Which of 13 crystals that contain indium has a mean nearest-neighbour distance of 2.16 Å, within 0.03 Å? The mean nearest-neighbour distance is calculated for one candidate at a time, with r2SCAN in the unnamed code.

All candidates have a known mean atomic mass. The table gives these values.

| candidate | mean atomic mass (u) |
|---|---|
| InAg5 (R32) | 109.0 |
| GaInSb2 (Pmn2_1) | 107.0 |
| In5SbAs4 (Imm2) | 99.6 |
| AlGaIn4N6 (P3m1) | 53.3 |
| Mg2InAgS4 (I-42m) | 49.9 |
| AlGa3InBP6 (P1) | 45.6 |
| In4Ni3Cu2Ag2Pd5 (Cm) | 94.4 |
| InSi (rock salt) | 71.5 |
| AlGa2InP4 (Amm2) | 50.6 |
| InCu3O2 (R-3m) | 56.2 |
| Be2InCuS4 (I-42m) | 40.6 |
| Ba2TaInO6 (P4/mmm) | 66.6 |
| Ga3In5Ir4 (P-43m) | 129.3 |

For crystals that contain indium, earlier results link the mean atomic mass and the mean nearest-neighbour distance. A higher mean atomic mass mostly means a larger mean nearest-neighbour distance. The choice of candidates follows this rule.

We start with GaInSb2, which gives 2.70 Å.

Too high. A crystal with a lower mean atomic mass is next. InCu3O2 has 56.2 u and gives 1.94 Å.

The last two results, on a straight line, put the target near 70.9 u in mean atomic mass. The nearest remaining candidate, InSi (71.5 u), gives 2.80 Å.

A linear estimate from the last two results gives a mean atomic mass of about 60.1 u. The closest remaining candidate is Ba2TaInO6, at 66.6 u. It gives 2.18 Å.

This matches the target of 2.16 Å. The search stops with this crystal.